Task: find the strain along [0001] under uniaxial stress at which Cd4TeSeS2 (P3m1) has a volume per atom of 28.31 Å³, give or take 0.02 Å³. Each run uses r2SCAN in VASP 6.6.1. Calculations can be run at -3, -2, -1 and 0 %, and at no other setting.

A first calculation at 0 % gives 28.61 Å³. The result so far is too high. Physics gives a guide here: stretching a crystal usually gives it more volume. Following it, we choose −1 % and obtain 28.51 Å³. On a straight line through the last two results, the target lies at about −3.0 %. At −3 %, the nearest available setting, we get 28.31 Å³. This is within the tolerance, so the search ends.